Target: a volume per atom of 12.4 Å³, within 0.4 Å³. Candidates: 11 crystals that contain molybdenum. Method: rev-vdW-DF2 in VASP 6.6.1, one candidate per run. The candidates and their known mean atomic masses:

| candidate | mean atomic mass (u) |
|---|---|
| CdMoSeO6 (P-42_1m) | 43 |
| WMoTe4 (P-3m1) | 132 |
| WMoS6 (Amm2) | 59 |
| Mo4Te7S (Cm) | 109 |
| MoSeS (Pm) | 69 |
| MoCl3 (C2/m) | 51 |
| WMoTe2S2 (Cm) | 100 |
| PtMoSnSe6 (R3) | 98 |
| CrMoO6 (P2_1/m) | 30 |
| Ti2AlMo (P4/mmm) | 55 |
| VMoTeSe3 (P3m1) | 85 |

The search is guided by earlier results for crystals that contain molybdenum, in which a higher mean atomic mass mostly came with a larger volume per atom. The first candidate is WMoS6. Its volume per atom comes out as 21.2 Å³. Above target, so the next candidate is CrMoO6, with a lower mean atomic mass of 30 u. It gives 12.3 Å³. With this result inside the tolerance, the crystal is identified and the search is complete after two runs.